At what share of Ni replaced by Co does Mg2Ni (P6_222) reach a formation energy of 0.021 eV/atom, to within 0.006 eV/atom? Calculations with MACE-MPA-0 in MACE can settle this. The choice is limited to 0, 33.3, 50, 83.3 and 100 %, so any answer has to be one of those.

The run at 33.3 % is the starting point, and it yields −0.092 eV/atom. This falls short of the target. To find out which way to move, the next run is at 83.3 %, and it comes out at 0.004 eV/atom. Fitting a straight line to the last two runs suggests 92 %. The closest setting on offer is 100 %, and the result is 0.035 eV/atom. So the search finishes without a setting that works. The target 0.021 eV/atom lies between the values for the adjacent settings 83.3 % and 100 %, and neither is within tolerance. 100 % is the nearer of the two at 0.035 eV/atom. Drawing a straight line between them gives an estimate of about 92 %.